Problem: which of 11 crystals that contain niobium has an effective electron mass of 1.9 mₑ, within 0.1 mₑ? I calculate the effective electron mass with r2SCAN in the unnamed code, one candidate at a time. Earlier calculations give the minimum direct gap of each candidate, as listed below.

```
candidate   structure  minimum direct gap (eV)
NbBiO4           Cmmm                     1.68
NbAsO4           Cmmm                     0.81
KLiTaNbO6          R3                     3.30
NbGaBr6           R-3                     0.93
Cs3NbO8         I-42m                     3.54
MgTaNbO6      P-42_1m                     2.87
Ba2LaNbO6        C2/m                     3.71
NbAlSiGeO8      I-4m2                     4.17
AgNbO3          Fd-3m                     1.93
NbMnAlCo        F-43m                     0.44
CsKNb2O6       P4/mmm                     1.86
```

In earlier results for crystals that contain niobium, the effective electron mass is mostly larger when the minimum direct gap is larger. This tells me which candidate to try.

First I calculate AgNbO3: 0.5 mₑ.

The value is too low, so the next candidate is NbAlSiGeO8, with a larger minimum direct gap of 4.17 eV. It yields 1.9 mₑ.

This crystal is the answer, and I need no further candidates.